# Screening films with (110) faces for a target ionisation energy

We search 12 films with (110) faces for an ionisation energy of 5.5 eV, allowing 0.1 eV. The candidates are calculated one after another with LDA, using SIESTA. The geometry of each crystal was taken from a previous relaxation with PBE. From earlier calculations we know the band gap of each candidate. These values are collected below.

<table>
<tr><th>candidate</th><th>crystal structure</th><th>film</th><th>band gap (eV)</th></tr>
<tr><td>MgHf2IN3(110)</td><td>P4/mmm</td><td>6.7 Å</td><td>0.243</td></tr>
<tr><td>HfSiO4(110)</td><td>I4_1/amd</td><td>7.0 Å</td><td>3.988</td></tr>
<tr><td>GaN(110)</td><td>zinc blende</td><td>6.4 Å</td><td>1.551</td></tr>
<tr><td>GaCuSe2(110)</td><td>I-42d</td><td>4.0 Å</td><td>1.867</td></tr>
<tr><td>AlAs(110)</td><td>zinc blende</td><td>10.1 Å</td><td>0.795</td></tr>
<tr><td>ZrHfO4(110)</td><td>I4_1/a</td><td>7.2 Å</td><td>3.490</td></tr>
<tr><td>Pb6Te2SeS3(110)</td><td>P2/m</td><td>7.6 Å</td><td>0.667</td></tr>
<tr><td>CuBS2(110)</td><td>I-42d</td><td>7.1 Å</td><td>1.485</td></tr>
<tr><td>Na2LiGaAs2(110)</td><td>Cmce</td><td>9.2 Å</td><td>0.643</td></tr>
<tr><td>GaSb(110)</td><td>zinc blende</td><td>17.6 Å</td><td>0.328</td></tr>
<tr><td>TaAlO4(110)</td><td>C2/m</td><td>10.9 Å</td><td>3.601</td></tr>
<tr><td>MgCO3(110)</td><td>Pnma</td><td>9.4 Å</td><td>3.572</td></tr>
</table>

The choice is guided by earlier results for films with (110) faces, in which a larger band gap mostly comes with a higher ionisation energy. We begin with MgCO3(110). Its ionisation energy comes out as 6.6 eV. The value exceeds the target, which points to a crystal with a smaller band gap. GaCuSe2(110) has 1.867 eV, and its calculation gives 5.9 eV. A linear estimate based on the last two results points to a band gap of about 0.893 eV. We take AlAs(110), whose band gap of 0.795 eV is closest among those left, and get 5.4 eV. Since this result lies within the tolerance, this crystal is the one sought.